There are 9 crystals that contain tin to choose from, and the one wanted has a maximum zone-centre phonon frequency without LO shift of 337.1 cm⁻¹, to within 20.0 cm⁻¹. Its maximum zone-centre phonon frequency without LO shift is found by calculations with SevenNet-0 in SevenNet, done for one candidate after another.

For each candidate, the volume per atom has been calculated before, and the values are given in the table below.

| candidate | volume per atom (Å³) |
|---|---|
| Ti3SnPb2O9 (P-3m1) | 12.466 |
| CdSnS2 (P4/mmm) | 22.919 |
| ZnInNiSn (P3m1) | 19.450 |
| BaSnO3 (cubic perovskite) | 14.685 |
| Sc2SnPbO6 (P4/mmm) | 13.741 |
| TiSi2SnO8 (P3) | 19.546 |
| Cu2AuSn3 (P6_3/mmc) | 20.652 |
| BaCaSn2O6 (P4/mmm) | 14.050 |
| LaTaSn2O6 (Fm-3m) | 16.257 |

Earlier results for crystals that contain tin show that those with a larger volume per atom mostly have a lower value of the maximum zone-centre phonon frequency without LO shift. This was used to guide the choice of candidates. For the first candidate, TiSi2SnO8, the calculated maximum zone-centre phonon frequency without LO shift is 1143.2 cm⁻¹. This is too high, so the next candidate has a larger volume per atom: CdSnS2, with 22.919 Å³. It gives 113.3 cm⁻¹. The value is too low. The next choice is therefore Cu2AuSn3, which has a smaller volume per atom of 20.652 Å³, and its result is 191.3 cm⁻¹. Since no untried candidate has a volume per atom between 19.546 Å³ and 20.652 Å³, which is where the results and the search rule place the wanted crystal, the search ends without a result. Cu2AuSn3 came closest, with 191.3 cm⁻¹.